### Formation energy of crystals of three elements: screening for a target value

One candidate at a time, r2SCAN calculations in the unnamed code are used to find which of 11 crystals of three elements reaches a formation energy of −2.10 eV/atom, to within 0.10 eV/atom.

Values of mean nearest-neighbour distance for the candidates are known from earlier calculations and are given in the following table.

```
candidate  structure  mean nearest-neighbour distance (Å)
Ca2Nb2O7        C2/m                                1.936
MgZr2Ti       P4/mmm                                3.014
NiPtSi2       Pmc2_1                                2.316
Hg4Se3S           Cm                                2.625
WMoN            Imma                                2.116
ZrSi7C8           Pm                                1.895
AlGaO3            Cm                                1.821
BaNiO2          Cmcm                                2.081
In4Cu7Au        P2/m                                2.643
Co3Ni3Ir         R3m                                2.470
TaAlO4        Cmc2_1                                1.833
```

The selection was guided by earlier results for crystals of three elements, according to which those with a larger mean nearest-neighbour distance mostly have a higher formation energy.

NiPtSi2 is calculated first: −0.58 eV/atom.

This is too high, so a crystal with a smaller mean nearest-neighbour distance is taken next: TaAlO4, with 1.833 Å. It gives −2.95 eV/atom.

Linear estimate: mean nearest-neighbour distance about 2.006 Å. The closest remaining candidate is Ca2Nb2O7, at 1.936 Å. Result: −3.17 eV/atom.

Contrary to expectation, Ca2Nb2O7 lies further from the target. So the mean nearest-neighbour distance alone does not decide the outcome, and the search goes on. Since the result is too low, WMoN follows, its mean nearest-neighbour distance being larger at 2.116 Å. It gives −0.24 eV/atom.

By the linear estimate, the mean nearest-neighbour distance should be about 2.002 Å. Nearest among the remaining crystals: BaNiO2, 2.081 Å, giving −2.06 eV/atom.

With this result the search ends, since this crystal is the one being looked for.